The task is to find, among 10 crystals of two elements, one with a refractive index of 3.032 to within 0.060. I run PBEsol in the unnamed plane-wave code for one candidate after another. From earlier calculations I already have the band gap for every candidate:

```
candidate,band gap (eV)
SiO2 (P4_12_12),5.571
MgSe (NiAs type),2.354
Zr3N4 (I-43d),1.457
La2O3 (P-3m1),3.775
GaS (Pnnm),1.863
CaC2 (P4_2/mnm),1.673
AlSb (zinc blende),1.139
MgO2 (Pa-3),3.953
BP (zinc blende),1.114
NaF (rock salt),6.199
```

The choice follows what earlier results show for crystals of two elements, namely that the refractive index tends to fall as the band gap rises.

I start with CaC2, which gives 1.955. That is too low, so I take a crystal with a smaller band gap next: BP, whose band gap is 1.114 eV. It gives 3.050. This is the crystal I was looking for, so the search ends here.